## Finding the wanted density among crystals that contain chlorine

The task is to find, among 12 crystals that contain chlorine, a crystal with a density of 3.1 g/cm³, to within 0.2 g/cm³. Each candidate is calculated separately with PBE in VASP 6.6.1. The mean atomic mass needs no new calculation. Its values for all candidates are:

| candidate | structure | mean atomic mass (u) |
|---|---|---|
| WCl5 | P1 | 60.18 |
| TiCl2F | C2/m | 34.44 |
| ZrHCl4 | F-43m | 39.01 |
| Al5Cl2 | P4/mmm | 29.40 |
| ZrBrCl3 | R3m | 55.50 |
| KCl | NiAs type | 37.27 |
| HoAuCl4 | P4/mmm | 83.95 |
| Cu2Cl | cubic Laves | 54.18 |
| Si3Cl2 | P3m1 | 31.03 |
| Pt2B2Cl | I4/mmm | 89.45 |
| Ag4BrCl3 | C2/m | 77.22 |
| MgFeCl2 | R-3m | 37.76 |

Earlier results for crystals that contain chlorine suggest a rule. Those with a higher mean atomic mass mostly show a higher density, and this steers the choice.

First we calculate HoAuCl4: the density is 3.7 g/cm³. Since the value is above the target, the next choice is Ag4BrCl3, whose mean atomic mass is lower at 77.22 u. The result is 5.6 g/cm³. Against expectation, Ag4BrCl3 moved the result away from the target. The mean atomic mass alone does not decide, and the search continues. We need a lower value and therefore a lower mean atomic mass. The next candidate, ZrBrCl3 (55.50 u), yields 1.8 g/cm³. The last two results, joined by a straight line, point to a mean atomic mass near 62.93 u. Running WCl5, whose mean atomic mass of 60.18 u is the nearest among those left, gives 3.1 g/cm³. This is the crystal the search was looking for.